For Ta3VSe10 (Amm2), the pressure is varied until the lattice parameter c is 11.7336 Å within 0.0090 Å. Each run is a PBEsol calculation in VASP. Runs are possible only at 0, 0.5, 1 and 1.5 GPa.

At 0 GPa the result is 11.7991 Å. Current result too high, and pressure usually shortens the lattice parameters, so the search moves to 1 GPa. Result: 11.6684 Å. By a straight line through the last two points, the target lies at about 0.50 GPa. The run at 0.5 GPa, the closest setting available, gives 11.7307 Å. The search ends with this run, as the result lies within the tolerance.

Runs described so far, listed in the order made:

```
pressure (GPa)    c (Å)
0               11.7991
1               11.6684
0.5             11.7307
```